Aim: find the share of N replaced by P at which AlN (wurtzite) has a lattice parameter c of 5.761 Å, within 0.070 Å. Method: PBEsol, run in VASP 6.6.1. Runs are possible only at 0, 33.3, 66.7, 83.3 and 100 %.

A first run is made at 100 %. It gives 6.340 Å.

66.7 % comes next and gives 5.805 Å. The opening run, made at the end of the range, came out too high, which left only one direction to search. This is close enough, and the search ends.